Which of 12 crystals of space group Cm has a Young's modulus of 105.77 GPa, within 9.00 GPa? We answer this by calculating the Young's modulus of one candidate after another with MACE-MPA-0 in MACE 0.3.16. Earlier calculations provide the volume per atom of each candidate, listed as follows.

| candidate | volume per atom (Å³) |
|---|---|
| Co2NiRuSi8 | 13.6 |
| Ga5Sb2As2P | 25.3 |
| CdCu2SiSeS3 | 20.5 |
| In3AuSn | 25.5 |
| ZrHfTa2Nb2N6 | 11.1 |
| Zr2NbCN2 | 12.9 |
| Zr3Ti3MoN7 | 10.9 |
| Sc2TiSnO7 | 14.1 |
| Al2Ga2InP5 | 21.9 |
| Lu2TiNbO7 | 15.1 |
| Ga3InSb4 | 31.3 |
| ZrHf4Ti3O4 | 14.4 |

For crystals of space group Cm, earlier results indicate that the Young's modulus is mostly lower where the volume per atom is larger. This trend guides the search.

1. ZrHf4Ti3O4 is calculated first and gives a Young's modulus of 180.61 GPa.
2. This is above the target, so a crystal with a larger volume per atom is next: Al2Ga2InP5, with 21.9 Å³. It gives 105.04 GPa.

The search is thus complete after two runs, with this crystal as the result.